The question is which biaxial strain in the (001) plane brings the mean nearest-neighbour distance of MgGe2SnN4 (Cm) to 1.9171 Å, within 0.0010 Å. Calculations with PBEsol in VASP 6.6.1 answer it. The set of possible settings is limited to -2.4, -1.2, 0, +1.2 and +2.4 %.

The first run, at 0 %, gives 1.9086 Å. The value so far is too low. It is known that stretching a crystal usually moves its atoms apart. This points to +1.2 %. The run there gave 1.9135 Å. The linear estimate from the last two runs is about +2.1 %. The closest setting on offer is +2.4 %. The result is 1.9170 Å. This is close enough to 1.9171 Å. The search is complete.